The goal is to find, among 10 crystals that contain nitrogen, a crystal whose effective hole mass is 0.42 mₑ to within 0.03 mₑ. The effective hole mass was computed with r2SCAN in the unnamed plane-wave code, candidate by candidate. From earlier calculations we already know the band gap of every candidate:

<table>
<tr><th>candidate</th><th>structure</th><th>band gap (eV)</th></tr>
<tr><td>YSc4N5</td><td>I4/m</td><td>0.420</td></tr>
<tr><td>ScIn5N6</td><td>P31m</td><td>0.987</td></tr>
<tr><td>ZrSi5N8</td><td>R-3m</td><td>2.162</td></tr>
<tr><td>MgCN2</td><td>R-3m</td><td>4.292</td></tr>
<tr><td>Ca3LiMgB3N6</td><td>R-3m</td><td>2.619</td></tr>
<tr><td>Ba3SrH6Se12N2</td><td>P-6</td><td>0.317</td></tr>
<tr><td>TiCdN2</td><td>P3m1</td><td>0.977</td></tr>
<tr><td>AlGa2N3</td><td>Imm2</td><td>2.958</td></tr>
<tr><td>CaAlNO</td><td>Pmc2_1</td><td>2.294</td></tr>
<tr><td>YSc2N3</td><td>C2/m</td><td>0.410</td></tr>
</table>

For crystals that contain nitrogen, earlier results suggest that those with a larger band gap mostly have a larger effective hole mass too. That helps narrow down which candidate to try.

1. Ca3LiMgB3N6 comes first, at 0.81 mₑ.
2. Too high. Moving to a smaller band gap, the next candidate is TiCdN2 (0.977 eV), which gives 0.40 mₑ.

This crystal fits 0.42 mₑ, which means the search is over after two runs.